Setting the strain normal to the plane of TaSn3Se8 (P2/m) through the biaxial strain in the (010) plane

Here is the question. At which biaxial strain in the (010) plane does the strain normal to the plane of TaSn3Se8 (P2/m) reach −0.299 %, within 0.030 %? We answer it with r2SCAN+D3(BJ) calculations in VASP 6.6.1. The catch is that runs exist for -1, -0.5, +0.5 and +1 % and for nothing in between.

The first run is at −1 %. It gives 0.359 %. The value came out too high. What we know is that a crystal that is stretched in a plane usually gets thinner across it. So +0.5 % is the sensible next step. It gives −0.147 %. Use the last two points for a linear estimate. That gives about +0.95 %. The available setting nearest to it is +1 %, with −0.282 %. That result falls inside the tolerance. The search ends here, with three runs in total.